### Using strain along [010] under uniaxial stress to adjust the minimum direct gap of Pb3O4 (Pbam)

For Pb3O4 (Pbam), the minimum direct gap depends on the strain along [010] under uniaxial stress. We look for the setting that gives 1.50 eV, within 0.01 eV, using LDA in GPAW. Before these calculations, each structure had been relaxed with r2SCAN. Runs can only be made at 0, +1.5, +3 and +4.5 %.

A first calculation at +4.5 % gives 1.46 eV.

The opening run, at one extreme of the settings, fell short of the target. Because of this, only settings on one side are left. We try +3 % next and obtain 1.50 eV. This meets the target of 1.50 eV within the tolerance. The search took two runs.